**Volume per atom of Hg2SO4 (P2/c) versus biaxial strain in the (001) plane: search for a target value**

For Hg2SO4 (P2/c), the biaxial strain in the (001) plane giving a volume per atom of 17.334 Å³ (within 0.020 Å³) is determined by PET-OMat-S+D3(BJ) calculations in UPET. The available settings are limited to -3, -2, -1 and 0 %.

At 0 %, the first run yields 17.395 Å³.

Because stretching a crystal usually gives it more volume, a value that is too high points to the next setting, -2 %. It gives 17.160 Å³.

With the target bracketed by -2 % and 0 %, the run at -1 % gives 17.274 Å³.

The target of 17.334 Å³ lies between the results for -1 % and 0 %, which are neighbouring settings, yet neither result is within tolerance. The search ends without a match. The nearest result, 17.274 Å³, comes from -1 %. Linear interpolation places the target at about -0.5 %.